The task is to find the pressure at which the lattice parameter c of KYMgN2 (P-4m2) reaches 6.06 Å, within 0.01 Å. Calculations with MACE-MPA-0 in MACE answer it. The search is limited to 0, 1, 2, 3 and 4 GPa. Runs cannot be made at any other setting.

The search starts at 0 GPa. The result is 6.23 Å. So far the result is too high. Since pressure usually shortens the lattice parameters, the search moves to 1 GPa. That run gives 6.15 Å. A straight line through the last two runs reaches the target at about 2.1 GPa. The nearest available setting is 2 GPa. It gives 6.10 Å. The last two runs define a straight line. It meets the target near 2.8 GPa. The run is made at 3 GPa, the nearest setting, and gives 6.04 Å. 2 GPa and 3 GPa are neighbouring settings. The target of 6.06 Å lies between their results. Neither result is within the tolerance. The closest is 3 GPa, at 6.04 Å. A straight line between the two results reaches the target at about 2.7 GPa.

This table repeats each run described above. The rows keep the original order.

\begin{tabular}{lr}
\hline
pressure (GPa) & c (Å) \\
\hline
0 & 6.23 \\
1 & 6.15 \\
2 & 6.10 \\
3 & 6.04 \\
\hline
\end{tabular}